A search of sheets that contain selenium for a specified band gap

Among 16 sheets that contain selenium, we look for a band gap of 1.679 eV, within 0.080 eV, by computing one candidate at a time with r2SCAN+D3(BJ) in VASP. The table below gives the mean nearest-neighbour distance of every candidate from earlier calculations.

```
candidate                          form  mean nearest-neighbour distance (Å)
GeSn3Se8                   single layer                                 2.65
AgSbP2Se6                      2 layers                                 2.32
PtSn2Se5S                  single layer                                 2.50
GaIn5Se4S2                 single layer                                 2.55
BiSbTeSe2          parallel, Se over Bi                                 2.90
Mo4Te2SeS5                 single layer                                 2.46
GaSe                           4 layers                                 2.44
VSnSe4                         2 layers                                 2.55
GaSb3Te2Se4                single layer                                 2.73
Ga2InSe3                       2 layers                                 2.50
Sn4TeSe4S3                     2 layers                                 2.66
NbTeSe       parallel, Se over a hollow                                 2.67
Ga2In2Se3S                 single layer                                 2.51
HfSn2SeS5                      2 layers                                 2.56
Hf2TiSe3S3                     2 layers                                 2.52
ZrSnSe4                    single layer                                 2.69
```

The choice of candidates follows a trend seen in earlier results for sheets that contain selenium. In these, a larger mean nearest-neighbour distance usually comes with a smaller band gap. The search begins with NbTeSe, which yields 0.000 eV. To bring the value up, we move to GaSe, which has a smaller mean nearest-neighbour distance (2.44 Å). Its result is 1.712 eV. This makes it the crystal sought, and the search stops here.